This section determines the share of Ni replaced by Pd at which FeNiPt (Cm) has a maximum atomic spin moment of 3.445 μB, to within 0.010 μB, using r2SCAN calculations in the unnamed plane-wave code. The crystal structures were relaxed beforehand with a different method, PBE. I could run the calculations only at the following settings: 0, 25, 50, 75 and 100 %.

My first calculation was made at 75 % and gave 3.364 μB.

Too low a value and no indication of direction led to a second run, at 25 %, which yielded 3.290 μB.

Reversing direction, I calculated at 100 % and obtained 3.443 μB.

With this value inside the tolerance, I ended the search, having made three runs.

I list the runs here in the order in which they were performed.

```
share replaced (%),max. spin moment of an atom (μB)
75,3.364
25,3.290
100,3.443
```